The biaxial strain in the (100) plane at which Co3NiCu4 (C2) attains a specified mean nearest-neighbour distance

The aim is to find the biaxial strain in the (100) plane at which Co3NiCu4 (C2) attains a mean nearest-neighbour distance of 2.5116 Å (tolerance 0.0009 Å). Calculations with EAM in LAMMPS are used to answer this. Only the settings -1, -0.5, 0, +0.5 and +1 % are accessible to the calculations.

The run at -0.5 % returns 2.4959 Å. At this stage the result is too low. It is known that stretching a crystal usually moves its atoms apart. The search therefore moves to 0 %, where the value is 2.5044 Å. From the last two runs, a linear estimate puts the target at approximately +0.42 %. The nearest setting that can be used is +0.5 %, which gives 2.5100 Å. The change was in the right direction but insufficient. Continuing to +1 % yields 2.5143 Å. No available setting meets the tolerance. The target of 2.5116 Å lies between the results for +0.5 % and +1 %, which are neighbouring settings, yet neither result is close enough. The nearest is +0.5 %, with 2.5100 Å. Linear interpolation between the two results reaches the target at about +0.69 %.